Here the search runs over crystals, not settings: 12 crystals that contain lanthanum, each calculated in turn with MACE-MPA-0 in MACE 0.3.16, until one has a shear modulus of 58.9 GPa within 2.0 GPa.

From earlier calculations we already know the mean nearest-neighbour distance for each candidate:

```
candidate	structure	mean nearest-neighbour distance (Å)
La4S5O	Cm	2.6821
LiLa2ZnTl2	P-6m2	3.0423
LaTiSeO2	P4/mmm	2.2751
SrLa3Si8	C222	2.6321
LaY3Ta2Nb2O16	C2	1.9847
LaTlS2	R-3m	3.0133
La4MnFeRu2Si4	I-42m	2.6217
LaAs	zinc blende	2.9488
La2Al4Ag3Pd3	Amm2	2.7408
KLaRu2S6	P4/mmm	2.5154
Ba2LaVCu2O8	P4/mmm	2.1129
LaIn6	P4/nbm	2.9940
```

Earlier results show a rule for crystals that contain lanthanum: if the mean nearest-neighbour distance is larger, the shear modulus is mostly lower. The choice follows this rule.

First comes LaTiSeO2: 38.6 GPa. That is too low, so the next crystal should have a smaller mean nearest-neighbour distance: LaY3Ta2Nb2O16, with 1.9847 Å. It gives 57.9 GPa. This crystal meets the target within the tolerance, and the search ends after two runs.